At what biaxial strain in the (001) plane does the density of Ni3Sn2Sb2 (Cm) equal 8.766 g/cm³ to within 0.020 g/cm³? This is determined by PBEsol calculations in VASP. Only the settings -1.5, 0, +1.5 and +3 % can be computed.

At +3 % the calculation yields 8.486 g/cm³.
Present result: too low. Relevant relation: stretching a crystal usually lowers its density. Next setting: 0 %. Result at 0 %: 8.772 g/cm³.
The deviation from 8.766 g/cm³ is within the tolerance. The search is complete after two runs.
An interpolation between the runs puts the setting that gives exactly 8.766 g/cm³ near +0.06 %.